Using GFN1-xTB in tblite, we calculate the minimum direct gap of 9 crystals that contain aluminium one at a time until one reaches 3.574 eV, within 0.100 eV. For reference, the table lists the volume per atom of each candidate, taken from earlier calculations.

```
candidate  structure  volume per atom (Å³)
AlB3PN3         Pmm2                 11.73
AlB5N6            Cm                  6.77
AlB5PN5           Cm                 12.26
AlB5As3N3         Cm                 10.39
AlB7P4N4        Pmm2                 12.69
AlB3N4            Pm                  8.05
AlB5N6            R3                  6.76
AlB3As4        P-43m                 15.14
AlB3As2N2         Cm                 10.85
```

Since earlier results for crystals that contain aluminium show that a larger volume per atom mostly comes with a smaller minimum direct gap, we choose the next candidate with this in mind.

We start with AlB3As2N2 and obtain a minimum direct gap of 0.525 eV.

The value is too low. A smaller volume per atom should help, so we take AlB5N6 (R3), whose volume per atom is 6.76 Å³, and obtain 5.247 eV.

Taking the last two results as points on a straight line places the target at a volume per atom near 8.21 Å³. With 8.05 Å³, AlB3N4 is the nearest remaining candidate. It gives 0.854 eV.

Drawing a straight line through the last two results, we expect the target near a volume per atom of 7.25 Å³. The closest remaining candidate is AlB5N6 (Cm) (6.77 Å³), which yields 3.518 eV.

The search is thus finished after four runs, since this crystal is the one we set out to find.